Searching films that contain niobium for a target band gap

Out of 10 films that contain niobium, we want one whose band gap comes to 1.6 eV, with a tolerance of 0.1 eV. The band gap is computed with r2SCAN+rVV10 in the unnamed plane-wave code, one candidate after another. From earlier calculations we already know the mean nearest-neighbour distance of every candidate. The values are collected here:

```json
[
  {"candidate": "Ba2YNbO6(110)", "crystal structure": "Fm-3m", "film": "12.0 Å", "mean nearest-neighbour distance (Å)": 2.15},
  {"candidate": "Nb2Ni(100)", "crystal structure": "I4/mcm", "film": "12.3 Å", "mean nearest-neighbour distance (Å)": 2.54},
  {"candidate": "NbN(10-10)", "crystal structure": "NiAs type", "film": "10.3 Å", "mean nearest-neighbour distance (Å)": 2.17},
  {"candidate": "NbAlO4(010)", "crystal structure": "Pbcn", "film": "5.6 Å", "mean nearest-neighbour distance (Å)": 1.79},
  {"candidate": "LiNbO3(11-20)", "crystal structure": "R3c", "film": "7.7 Å", "mean nearest-neighbour distance (Å)": 1.87},
  {"candidate": "Nb2Al3Cu(10-10)", "crystal structure": "P6_3/mmc", "film": "8.8 Å", "mean nearest-neighbour distance (Å)": 2.59},
  {"candidate": "Nb8In(110)", "crystal structure": "I4/mmm", "film": "13.9 Å", "mean nearest-neighbour distance (Å)": 2.80},
  {"candidate": "NbVO5(010)", "crystal structure": "Cm", "film": "7.4 Å", "mean nearest-neighbour distance (Å)": 1.73},
  {"candidate": "NbWMo2(010)", "crystal structure": "Cmm2", "film": "4.5 Å", "mean nearest-neighbour distance (Å)": 2.56},
  {"candidate": "NbNiO4(001)", "crystal structure": "P2/c", "film": "9.9 Å", "mean nearest-neighbour distance (Å)": 1.86}
]
```

The choice is guided by what earlier results show for films that contain niobium: where the mean nearest-neighbour distance is larger, the band gap is mostly smaller.

We start with Nb2Al3Cu(10-10), which gives 0.0 eV. That is too low, so we move to a crystal with a smaller mean nearest-neighbour distance: NbN(10-10), at 2.17 Å. It gives 0.0 eV. Since the result is too low, the next candidate should have a smaller mean nearest-neighbour distance. We take NbAlO4(010) (1.79 Å) and get 4.3 eV. A straight line through the last two results puts the target at a mean nearest-neighbour distance of about 2.03 Å. Among the remaining candidates, Ba2YNbO6(110) comes nearest (2.15 Å), and it gives 2.8 eV. The search stops here with no hit. Judging from the results and the selection rule, the mean nearest-neighbour distance of the wanted crystal should lie between 2.15 Å and 2.17 Å, and no candidate left on the list has a mean nearest-neighbour distance in that window. For reference, the nearest value came from Ba2YNbO6(110): 2.8 eV.